Looking for the biaxial strain in the (100) plane that gives Sc3AlInN5 (Cm) the wanted effective electron mass

Task: tune the biaxial strain in the (100) plane until Sc3AlInN5 (Cm) has an effective electron mass of 0.460 mₑ, within 0.004 mₑ. All runs are PBE in VASP 6.6.1. The available settings are limited to 0, +1.2, +2.4 and +3.6 %, and the answer must be sought among these.

At +3.6 % the first run comes out at 0.547 mₑ. Since the first run already used an extreme setting and its value was too high, the search can only move one way. +1.2 % is next and gives 0.481 mₑ. The linear estimate says about +0.4 %. We ran the nearest available setting, 0 %, and got 0.459 mₑ. That is within the tolerance, so the search stops here after three runs.

Below is the full list of runs described above, kept in run order.

| strain (%) | electron mass (mₑ) |
|---|---|
| 3.6 | 0.547 |
| 1.2 | 0.481 |
| 0 | 0.459 |